# Which of the crystals of space group Cm has the wanted minimum optical phonon frequency

This exercise looks for a minimum optical phonon frequency of 31.1 cm⁻¹, within 2.0 cm⁻¹, among 11 crystals of space group Cm. Candidates are run one after the other with PET-MAD-S 1.6+D3(BJ) in UPET 0.3.1. Earlier calculations give the mean nearest-neighbour distance for every candidate. These values are collected in the following table.

```
candidate    mean nearest-neighbour distance (Å)
Ga3In3Sb2N4                               2.1258
Y3Sc2GaN6                                 2.1519
BiSbTe3                                   3.0440
BiSbSe3                                   2.8382
Zn3TeSeS                                  2.4008
PtSn3Se2S6                                2.5208
Ga2In3Sb5                                 2.7103
GaCuBr2Cl2                                2.3983
Al3SbAsP                                  2.4334
Bi4Te3S3                                  2.9158
SbP5                                      2.2760
```

Earlier results for crystals of space group Cm suggest a rule. Those with a larger mean nearest-neighbour distance mostly show a lower minimum optical phonon frequency, and this steers the choice.

The first candidate is Ga2In3Sb5. Its minimum optical phonon frequency comes out as 41.7 cm⁻¹.

We need a lower value and therefore a larger mean nearest-neighbour distance. The next candidate, BiSbSe3 (2.8382 Å), yields 43.6 cm⁻¹.

BiSbSe3 went the wrong way relative to the target. The mean nearest-neighbour distance does not tell the whole story, so the search continues. Since the value is above the target, the next choice is Bi4Te3S3, whose mean nearest-neighbour distance is larger at 2.9158 Å. The result is 31.0 cm⁻¹.

The search ends with this crystal, which meets the target after three runs.